### The maximum atomic spin moment of crystals of space group P6_3/mmc and the search for a specified value

The question addressed is which of 14 crystals of space group P6_3/mmc reaches a maximum atomic spin moment of 4.67 μB, within 0.20 μB. The maximum atomic spin moment is obtained candidate by candidate from PBE+U calculations in VASP 6.6.1.

Earlier calculations provide the volume per atom for every candidate, as given in the following table.

| candidate | volume per atom (Å³) |
|---|---|
| Ba3V2FeO9 | 13.61 |
| Gd2MgAl3 | 21.96 |
| EuTl3Sb2As | 35.20 |
| Cs2RbMn3F9 | 17.42 |
| CsK2Co2F9 | 16.94 |
| Ba3NiRe2O9 | 13.91 |
| Sr3ZrMn2O9 | 12.88 |
| Ba3MnIr2O9 | 14.30 |
| Eu2ReMo3 | 20.27 |
| GdPd9P5 | 16.98 |
| GdCo6Ni3As5 | 14.24 |
| Zn4CrInO7 | 12.40 |
| Sr3MnCr2O9 | 11.98 |
| In2Co2O5 | 13.38 |

Since earlier results for crystals of space group P6_3/mmc show a larger maximum atomic spin moment mostly where the volume per atom is larger, the candidates are chosen with this in view. For Ba3NiRe2O9, the first candidate, the maximum atomic spin moment comes out as 1.82 μB. This is too low, so a crystal with a larger volume per atom is taken next. The choice is Gd2MgAl3, with a volume per atom of 21.96 Å³, and it gives 7.07 μB. A straight line through the last two results puts the target at a volume per atom of about 18.28 Å³. Of the remaining candidates, Cs2RbMn3F9 comes closest, at 17.42 Å³, and gives 4.66 μB. This crystal therefore meets the target of 4.67 μB, and the search concludes after three runs.